We want the share of Zn replaced by Cd that brings the lattice parameter b of Zn3WN4 (Pmn2_1) to 6.05 Å, give or take 0.02 Å. Calculations with PBEsol, run in VASP 6.6.1, are used to find it. Worth bearing in mind that runs are limited to 0, 16.7, 66.7, 83.3 and 100 %.

The first run, at 66.7 %, gives 5.85 Å. The result falls short of the target, but one run alone says nothing about the direction, so 0 % is tried next and gives 5.62 Å.

That step made things worse, and the next run goes the other way, to 83.3 %. Result: 5.95 Å. The change was in the right direction but too small, so 100 %, further along, is tried next. It gives 6.05 Å. Inside the tolerance, so no further runs are needed. Four runs in all.